Question: which of 15 crystals of space group R3m has a maximum zone-centre phonon frequency without LO shift of 156 cm⁻¹, within 20 cm⁻¹? The maximum zone-centre phonon frequency without LO shift is calculated for one candidate at a time, with MACE-MPA-0 in MACE 0.3.16. Earlier calculations give the volume per atom of each candidate:

```
candidate    volume per atom (Å³)
CdAl2O4                      11.3
Cu2Ag3AuSn2                  17.9
ZrSi6Ge3C4                   14.9
TiVSiC                       12.4
Al3CuAg                      15.7
ScInS2                       22.9
YAsO3                        18.0
TiWC                         12.7
Y2Pt2BiSb                    24.7
ZnCdO2                       14.6
In2CS                        21.3
HfTiPb2O6                    13.7
AlPN2                        10.8
TaNbV3Mn                     14.8
Al2Ga2Sb3P                   27.6
```

Guide for the choice: in earlier results for crystals of space group R3m, a larger volume per atom mostly comes with a lower maximum zone-centre phonon frequency without LO shift. The first calculation, for TaNbV3Mn, gives 246 cm⁻¹. To bring the value down, Cu2Ag3AuSn2 is chosen (volume per atom 17.9 Å³, larger). Result: 146 cm⁻¹. That matches. Search done after two runs.